The strain normal to the plane of MgGa2O4 (spinel) as a function of biaxial strain in the (001) plane, with a search for a target value

I look for the biaxial strain in the (001) plane at which the strain normal to the plane of MgGa2O4 (spinel) comes to -1.216 %, within 0.200 %, using PBE in VASP. The available settings are -2, -1, +1 and +2 %, and I have no runs between them.

Starting at +2 %, I get -2.420 %. Because a crystal that is stretched in a plane usually gets thinner across it and the current value is too low, the next setting to try is -1 %. It gives 1.200 %. The last two runs, joined by a straight line, point to about +1.0 %. I take +1 % as the nearest setting and obtain -1.216 %. It meets the target of -1.216 % within the tolerance, so I made no further runs.